### Target density for MoSiC2 (P6_3mc), varying the biaxial strain in the (0001) plane

The question is at which biaxial strain in the (0001) plane the density of MoSiC2 (P6_3mc) comes to 5.07 g/cm³, within 0.02 g/cm³. It is settled by PW91 calculations run in VASP. Possible settings: -2, -1, 0, +1 and +2 % only.

First run at -1 % gives 5.30 g/cm³. Stretching a crystal usually lowers its density. With the current value too high, that points to +1 %, which gives 5.15 g/cm³. The last two runs give a linear estimate of about +2.1 %. Nearest available: +2 %, with 5.07 g/cm³. This is within the tolerance, so the search ends.